Which of 15 crystals of the CdI2 type has a maximum zone-centre phonon frequency without LO shift of 508.90 cm⁻¹, within 20.00 cm⁻¹? To answer this, the maximum zone-centre phonon frequency without LO shift is calculated for one candidate at a time with MACE-MPA-0 in MACE 0.3.16. The following table lists the mean nearest-neighbour distance of each candidate, known from earlier calculations.

| candidate | mean nearest-neighbour distance (Å) |
|---|---|
| Hf2N | 2.255 |
| CoNi2 | 2.482 |
| Ti2N | 2.090 |
| V2C | 2.022 |
| Ta2C | 2.194 |
| Co2Ir | 2.507 |
| Ta2B | 2.259 |
| SrSi2 | 2.673 |
| NbRe2 | 2.725 |
| PtTe2 | 2.723 |
| MgSi2 | 2.532 |
| PdTe2 | 2.739 |
| Ni2Rh | 2.523 |
| TaMo2 | 2.754 |
| Ni2Pd | 2.515 |

Earlier results for crystals of the CdI2 type show that those with a larger mean nearest-neighbour distance mostly have a lower maximum zone-centre phonon frequency without LO shift, and this guides the choice. Calculation begins with Co2Ir, which gives 235.96 cm⁻¹. Because the last result is too low, Ti2N is chosen next for its smaller mean nearest-neighbour distance, 2.090 Å. It yields 496.00 cm⁻¹. In total two runs were needed to find the crystal that was looked for.